At which biaxial strain in the (001) plane does Sr3Ca3Au2Hg2 (Amm2) attain a density of 6.498 g/cm³ (tolerance 0.009 g/cm³)? This is addressed with PET-OMAD-S calculations performed in UPET. Calculations are available only at the following settings: -1, 0, +1 and +2 %.

Starting at 0 %, the calculation returns 6.451 g/cm³. The current value is too low. Since stretching a crystal usually lowers its density, the next run uses -1 % and gives 6.500 g/cm³. As this is within tolerance of the target value, no further runs are needed. By interpolation, the setting for a value of exactly 6.498 g/cm³ is approximately -0.96 %.